Suppose we need the in-plane stress of WC (P6_3mc) to be 2.1 GPa, within 0.4 GPa. We find the biaxial strain in the (0001) plane that achieves this by calculating with PBEsol in GPAW at one setting after another. Only a fixed set of settings is available for the runs, namely -2, -1, +1 and +2 %.

The first run, at -2 %, gives -5.3 GPa.

The result so far is too low. Since more stretching needs more tensile stress, the next setting should lie on the side that corrects this, so we ran -1 %, which gave -2.4 GPa.

From a linear estimate based on the last two runs, about +0.6 % should reach the target. The closest setting available is +1 %, giving 1.9 GPa.

That is close enough to the target of 2.1 GPa, and no further runs were needed. In total the search took three runs.